### Adjusting strain along [0001] under uniaxial stress to reach a target minimum direct gap for WSe2 (P6_3/mmc)

We sought the strain along [0001] under uniaxial stress at which the minimum direct gap of WSe2 (P6_3/mmc) reaches 1.55 eV, within 0.01 eV, using LDA calculations in GPAW 26.7.0. Runs are available at -4.5, -3, -1.5 and 0 % and at no other settings.

The initial setting of 0 % results in 1.62 eV.

Since the first run was made at an extreme setting and the value obtained was too high, the remaining settings all lie on one side. Of these, -1.5 % is the next, and it gives 1.59 eV.

A straight line through the last two runs reaches the target at about -3.5 %. The nearest available setting is -3 %, which gives 1.55 eV.

This lies within the tolerance, and the search ends here.

The table below lists all the calculations described above in the order in which they were carried out.

| strain (%) | minimum direct gap (eV) |
|---|---|
| 0 | 1.62 |
| -1.5 | 1.59 |
| -3 | 1.55 |